Calculations with PBE in VASP 6.6.1 are used to find the pressure at which Mg2SiO4 (I4/mmm) has a band gap of 3.66 eV, within 0.02 eV. Runs are restricted to 0, 2.5, 5 and 10 GPa.

The first run, at 0 GPa, gives 3.54 eV.

5 GPa was chosen next and gave 3.76 eV. It was selected because the first run, made at an extreme setting, gave a value that was too low, which leaves only the settings on one side.

A straight-line estimate through the last two points gives about 2.7 GPa. The nearest available setting is 2.5 GPa, and it yields 3.65 eV.

The result is close enough to 3.66 eV, so the search is ended. In total, three runs were made.